**Tuning the density of AlGaIn2SbAs3 (Cm) by strain along [100] under uniaxial stress**

Runs with PET-OMat-S in UPET are used to find the strain along [100] under uniaxial stress at which AlGaIn2SbAs3 (Cm) reaches a density of 5.073 g/cm³. A deviation of up to 0.006 g/cm³ is accepted. Runs are possible only at -4.5, -3, -1.5 and 0 %.

The search begins with a run at 0 %, which gives 4.952 g/cm³. So far the result is too low. Since stretching a crystal usually lowers its density, the next run uses -3 %. The result is 5.032 g/cm³. Drawing a straight line through the last two results gives about -4.5 %. The nearest setting we can use is -4.5 %. There the value is 5.071 g/cm³. The tolerance is met, so the search ends. It took three runs in total.